Which pressure gives In2SbAs (P-4m2) a maximum zone-centre phonon frequency without LO shift of 199.37 cm⁻¹ within 3.00 cm⁻¹? Runs with RPBE in SIESTA answer this. Runs are possible only at 0, 1.5, 3 and 4.5 GPa.

Starting at 0 GPa, the result is 185.17 cm⁻¹.

The first run used the extreme setting, and its value was too low, so only settings on one side remain. Next is 3 GPa, giving 206.73 cm⁻¹.

By a straight line through the last two runs, the target lies at about 2.0 GPa. Run at 1.5 GPa, the nearest available: 192.11 cm⁻¹.

Between 1.5 GPa and 3 GPa the result passes 199.37 cm⁻¹, but neither setting is close enough. Best available: 1.5 GPa, 192.11 cm⁻¹. Estimated crossing by linear interpolation: about 2.2 GPa.